## Screening crystals that contain lanthanum for a target formation energy

Among 12 crystals that contain lanthanum, we look for one whose formation energy equals -0.9618 eV/atom, within 0.1000 eV/atom, calculating one candidate after another with r2SCAN in VASP 6.6.1. Earlier calculations provide the following values of the volume per atom for the candidates.

```json
[
  {"candidate": "NaLaPb2O6 (I-42m)", "volume per atom (Å³)": 14.47},
  {"candidate": "LaAuSe2 (Pnnm)", "volume per atom (Å³)": 28.69},
  {"candidate": "CaLaScO4 (I4mm)", "volume per atom (Å³)": 14.76},
  {"candidate": "LaNi2Pd3 (Cmmm)", "volume per atom (Å³)": 16.79},
  {"candidate": "La3Zn2Tl (P-3m1)", "volume per atom (Å³)": 28.30},
  {"candidate": "La2MgAu2Sn (P3m1)", "volume per atom (Å³)": 26.62},
  {"candidate": "LaIn2 (Imma)", "volume per atom (Å³)": 28.47},
  {"candidate": "La4Si3O12 (R-3m)", "volume per atom (Å³)": 10.86},
  {"candidate": "LiLaCu2P2 (P-3m1)", "volume per atom (Å³)": 16.17},
  {"candidate": "La3In4BiO12 (Pm)", "volume per atom (Å³)": 14.05},
  {"candidate": "La5Bi3 (P6_3/mcm)", "volume per atom (Å³)": 34.66},
  {"candidate": "LaSc3Al4O12 (Im-3m)", "volume per atom (Å³)": 9.77}
]
```

Earlier results for crystals that contain lanthanum show that those with a larger volume per atom mostly have a higher formation energy. This guides the choice of the next candidate.

A calculation on La4Si3O12 opens the search and returns -3.3901 eV/atom. To bring the result up toward the target, we choose a larger volume per atom: LaAuSe2 with 28.69 Å³, giving -1.4797 eV/atom. The last two results suggest, by a linear estimate, a volume per atom of about 33.52 Å³, so the next candidate is La5Bi3 (34.66 Å³). Its result is -1.0039 eV/atom. That identifies the crystal in question, which ends the search after three runs.